The task is to find the biaxial strain in the (010) plane that brings the in-plane stress of AlGa3P4 (Cm) to 2.615 GPa, within 0.200 GPa. Calculations with SevenNet-0 in SevenNet answer it. At present the workflow accepts just the settings -2, -1, +1 and +2 %.

Our first run uses +1 % and returns 1.217 GPa. The current value is too low, and more stretching needs more tensile stress. The next run therefore uses +2 % and returns 2.485 GPa. The result matches 2.615 GPa within the tolerance, and the search stops after two runs.